Search over 9 crystals that contain aluminium for a formation energy of −0.327 eV/atom, within 0.010 eV/atom. Method: PET-OMAD-S. Program: UPET 0.3.1. One candidate per run. From earlier calculations, the candidates have the following values of volume per atom.

| candidate | structure | volume per atom (Å³) |
|---|---|---|
| YSc2AlN4 | I-4m2 | 11.4 |
| Al2B6AsP7 | P3m1 | 13.5 |
| Al2InAsP2 | I-4m2 | 22.8 |
| Al2BAs2P | Imm2 | 18.6 |
| AlInAsP | Pm | 24.0 |
| Al3InAs3P | Pmm2 | 23.4 |
| NbAl5 | R-3c | 15.9 |
| Al3Sb2As | P3m1 | 27.0 |
| Al2GaIn3N6 | P31m | 13.1 |

For crystals that contain aluminium, volume per atom and formation energy mostly rise together: a larger volume per atom, a higher formation energy. This guides which candidate comes next.

1. Starting with Al3Sb2As gives a formation energy of −0.193 eV/atom.
2. Too high, so the search moves to a smaller volume per atom. AlInAsP has 24.0 Å³ and gives −0.333 eV/atom.

This is the one that was looked for, with the target of −0.327 eV/atom met.